The task is to determine at which biaxial strain in the (001) plane the density of Y2VPO8 (I-4m2) comes to 4.29 g/cm³ within 0.01 g/cm³. Each run is an r2SCAN calculation in VASP. In this exercise the calculations can be carried out only at the settings -3, -2, -1 and 0 %, so the answer must be chosen from among these values.

We begin at 0 % and obtain 4.23 g/cm³. At this stage the value is too low. It is known that stretching a crystal usually lowers its density, and so the setting -2 % should bring the value closer to the target. The run gives 4.36 g/cm³.

If the last two results are joined by a straight line, the target falls at about -0.9 %. We calculate at -1 %, the available setting nearest to it, and get 4.30 g/cm³. The result lies within the tolerance, and the search for 4.29 g/cm³ is complete after three runs.

The following table brings the runs together in the order in which they were made, so the steps of the exercise can be followed at a glance.

```
strain (%),density (g/cm³)
0,4.23
-2,4.36
-1,4.30
```